## Finding the pressure that gives La2WS6 (R-3) the lattice parameter c I want

The aim is to locate the pressure for which the lattice parameter c of La2WS6 (R-3) comes to 14.63 Å within 0.06 Å, using PET-OMAD-S in UPET. Runs are only possible at 0, 1.5, 3 and 4.5 GPa, so the answer has to come from one of those settings.

A first calculation at 0 GPa comes out at 15.66 Å.

Because pressure usually shortens the lattice parameters, a result that is too high points toward 1.5 GPa. Running that setting gives 15.09 Å.

A straight line through the last two runs reaches the target at about 2.7 GPa. The nearest available setting is 3 GPa, which gives 14.66 Å.

That falls within the tolerance, so no further runs are needed.